Tuning the density of AlGaBN3 (P3m1) by pressure

For AlGaBN3 (P3m1), the pressure is sought at which the density equals 4.43 g/cm³ within a tolerance of 0.01 g/cm³. The density is calculated with PBE using VASP 6.6.1. Calculations are available only at 0, 1.5, 3 and 4.5 GPa.

A first calculation at 0 GPa yields 4.36 g/cm³.

Because pressure raises the density, a value that is too low points to 3 GPa as the next setting. This run gives 4.43 g/cm³.

This is within the tolerance of the target, and the search ends here.